We searched for the biaxial strain in the (0001) plane that brought the mean nearest-neighbour distance of CdTe (wurtzite) to 2.8752 Å, within 0.0006 Å, using PET-OMat-S calculations performed with UPET. The grid of settings comprised 0, +1, +2 and +3 % only.

The first run, at 0 %, gave 2.8688 Å. The result was too low. It is known that stretching a crystal usually moves its atoms apart. The search therefore moved to +2 %, and this run gave 2.8779 Å.

A straight line through the last two runs reached the target at about +1.4 %. The nearest available setting was +1 %, which gave 2.8750 Å. The result met the target of 2.8752 Å within the tolerance, so no further runs were made.